At which biaxial strain in the (0001) plane does the density of Ga2PN (P3m1) reach 4.82 g/cm³, within 0.02 g/cm³? Runs with SevenNet-l3i5 in SevenNet 0.13.0 answer this. Only the settings -3, -1.5, 0, +1.5 and +3 % are available for calculation, and no values in between can be run.

First, 0 %: the run gives 4.71 g/cm³.

It is known that stretching a crystal usually lowers its density. Because the current value is too low, the next run used -1.5 % and obtained 4.81 g/cm³. This is within the tolerance. The search is complete after two runs.